The question was which of these 10 vanadium-doped crystals that contain oxygen has a change in volume per atom of −2.8 %, give or take 0.1 %. I ran the candidates one by one with PBE in Quantum ESPRESSO. Here is the distance to the site's neighbours of each candidate from earlier calculations.

```
candidate  crystal structure                     defect  mean distance to neighbours (Å)
HfGeO4                I4_1/a  V-doped, cell of 24 atoms                           2.1292
Ba2HfTiO6             P4/mmm  V-doped, cell of 40 atoms                           2.0009
SrZrO3      cubic perovskite  V-doped, cell of 40 atoms                           1.9814
LiMnCoO4                Imma  V-doped, cell of 28 atoms                           1.9415
NbSi2BiO8              I-4m2  V-doped, cell of 36 atoms                           1.7463
Zr2HfSiO8               Cmmm  V-doped, cell of 48 atoms                           2.0000
SrHfO3                I4/mcm  V-doped, cell of 40 atoms                           1.9873
HfSi2SnO8              I-4m2  V-doped, cell of 48 atoms                           2.1305
TiSiO4                  Pnc2  V-doped, cell of 24 atoms                           1.9417
WMoO6                 P4/mmm  V-doped, cell of 32 atoms                           1.8834
```

Earlier results help here. For vanadium-doped crystals that contain oxygen, those with a larger distance to the site's neighbours mostly show a smaller change in volume per atom. So the distance to the site's neighbours guides the search.

First up was V-doped TiSiO4. The result was −0.6 %.

Too high. Next was V-doped HfGeO4, with a larger distance to the site's neighbours of 2.1292 Å. The result was −2.8 %.

That matches −2.8 % within the tolerance. This is the one. It took two runs.